The task is to find a crystal among 11 crystals of space group R3m that contain tin whose maximum zone-centre phonon frequency without LO shift is 359.08 cm⁻¹. A deviation of 10.00 cm⁻¹ is allowed. We calculate one candidate after another with PET-OMat-S in UPET.

The mean nearest-neighbour distance of each candidate was calculated earlier. The next table gives these values.

```
candidate,mean nearest-neighbour distance (Å)
Si3Sn,2.427
Si5Sn3,2.519
Si4Ge5Sn,2.442
Cd4SnTeSe4,2.908
Li4NiHg2Sn,2.655
CuSnTeSe,2.777
AgPdPt4Sn2,2.769
Si6GeSn,2.420
Zn4SnTeSe4,2.505
Hg4SnTeSe4,2.913
Si4Sn,2.409
```

Earlier results for crystals of space group R3m that contain tin show a trend. Those with a larger mean nearest-neighbour distance mostly have a lower maximum zone-centre phonon frequency without LO shift. We use this to choose the next candidate.

We begin with Cd4SnTeSe4, which gives 152.09 cm⁻¹. The result is below the target. The next candidate should have a smaller mean nearest-neighbour distance. We take Li4NiHg2Sn, whose mean nearest-neighbour distance is 2.655 Å. It gives 360.78 cm⁻¹. The value agrees with 359.08 cm⁻¹ within the tolerance. So this crystal is the one we wanted.